The aim was to find the biaxial strain in the (001) plane at which Cu3Pd (Cu3Au type) has a density of 9.582 g/cm³, to within 0.010 g/cm³, using PET-OMat-S calculations in UPET 0.3.1. Calculations are available only at -2, -1, 0, +1 and +2 %, so the answer is limited to these settings.

The search began at 0 %, where the value is 9.659 g/cm³.

It is known that stretching a crystal usually lowers its density. As the value so far is too high, the search turned to +2 %, where the result was 9.553 g/cm³.

A straight line through the last two runs reaches the target at about +1.5 %. The nearest available setting is +1 %, which gives 9.602 g/cm³.

The neighbouring settings +1 % and +2 % bracket the target of 9.582 g/cm³, but both results fall outside the tolerance, and the search stops without a match. The nearest result is 9.602 g/cm³ at +1 %. Joining the two results by a straight line gives about +1.4 % for the target.